This search asks at which biaxial strain in the (001) plane Mn3AgN (P-4m2) reaches a density of 7.702 g/cm³, within 0.008 g/cm³. VASP 6.6.1 with PBE supplies the values. The available runs use -1.5, -1, -0.5 and 0 %, and nothing lies in between.

The first run, at 0 %, gives 7.648 g/cm³.

So far the value is too low. We know that stretching a crystal usually lowers its density. This points to -0.5 % as the next setting, and it yields 7.699 g/cm³. With this value inside the tolerance, no further run is needed.